This search covers 11 films that contain potassium. The aim is a surface energy of 0.17 J/m², within 0.02 J/m², calculated with PBE in VASP, one crystal after another.

Earlier calculations supply the mean nearest-neighbour distance of the candidates. They appear in the following table.

| candidate | crystal structure | film | mean nearest-neighbour distance (Å) |
|---|---|---|---|
| KCl(110) | CsCl type | 16.3 Å | 3.2942 |
| KTlI2(110) | P4/mmm | 9.2 Å | 3.6500 |
| KF(001) | rock salt | 10.8 Å | 2.6886 |
| RbKLa2Te4(010) | C2/m | 7.1 Å | 3.2443 |
| KFe2As2(101) | I4/mmm | 3.6 Å | 2.5411 |
| KHg2(110) | Imma | 11.2 Å | 3.2921 |
| K2CuAs(010) | Cmcm | 11.4 Å | 2.7965 |
| KCaCO3F(11-20) | P-6m2 | 12.9 Å | 1.7855 |
| KInS2(11-20) | R-3m | 5.9 Å | 2.6819 |
| K3PtO2(100) | P4_2/mnm | 9.4 Å | 2.2587 |
| KNaSe(100) | Pnma | 8.1 Å | 2.9790 |

Among films that contain potassium, a larger mean nearest-neighbour distance mostly goes with a lower surface energy, according to earlier results. The search uses this to pick candidates.

1. The calculation for KHg2(110), our first pick, gives 0.21 J/m².
2. Above target, so a larger mean nearest-neighbour distance is next: KCl(110) (3.2942 Å) gives 0.18 J/m².

This crystal is the one the search looks for, so it stops here.